Screening crystals of space group P1 that contain phosphorus by their formation energy

Here 15 crystals of space group P1 that contain phosphorus are checked one at a time for a formation energy of -0.507 eV/atom, to within 0.050 eV/atom, using r2SCAN in VASP 6.6.1. The table below gives the mean atomic mass of each candidate, which is known beforehand.

```
candidate      mean atomic mass (u)
Zn4PC4N7                       27.4
Hg2GeSnAs3P                   106.0
ZnCdSn2As2P2                   78.4
Al2Ga4As5P                     61.5
Ga4In2SbAs3P2                  76.4
Al2Ga4AsP5                     46.9
AlInPO5                        31.6
Cs3P2Br4Cl5                    68.4
Al3Ga3As4P2                    54.3
Ga2In2SbAsP2                   78.5
Al2In4SbAs3P2                  76.8
Hg2GeSnBi3P                   156.3
Ga3In3As5P                     79.9
Al5Ga2InAs2P6                  45.3
Al5In3As4P4                    56.4
```

In earlier results for crystals of space group P1 that contain phosphorus, the formation energy was mostly higher where the mean atomic mass was higher. This helps decide which candidate to try. We start with Al3Ga3As4P2 and get -0.571 eV/atom. That is below the target. A crystal with a higher mean atomic mass should help, so Al5In3As4P4 (56.4 u) is next, giving -0.555 eV/atom. Al5In3As4P4 meets the target with -0.555 eV/atom, after two runs.